The question is at which pressure the density of ZnCd2Te3 (I-4m2) reaches 5.950 g/cm³, within 0.020 g/cm³. Calculations with Stillinger-Weber in LAMMPS answer it. No runs can be made at settings other than 0, 1, 2, 3 and 4 GPa.

A first run at 0 GPa gives 5.822 g/cm³. The current value is too low. It is known that pressure raises the density. The next setting is chosen on that basis. The run uses 2 GPa. It gives 6.063 g/cm³.

By a straight line through the last two points, the target lies near 1.1 GPa. 1 GPa is the nearest setting available. It yields 5.946 g/cm³. With 5.946 g/cm³, the run at 1 GPa matches the target of 5.950 g/cm³. No further runs are needed.